Problem: at which thickness of a film with (311) faces does the electron affinity of CaF2 (fluorite) reach 1.198 eV, within 0.001 eV? Calculations with HSE06 in the unnamed plane-wave code answer this. At settings other than 6.5, 11.4, 16.3 and 21.2 Å, no runs are possible.

A first calculation at 16.3 Å yields 1.202 eV. That is too high, and one run alone does not show which way to go, so a second run is made at 11.4 Å. It gives 1.219 eV.

The last step went the wrong way, so the next run is at 21.2 Å, on the other side. It gives 1.199 eV. This is within the tolerance, so the search ends here.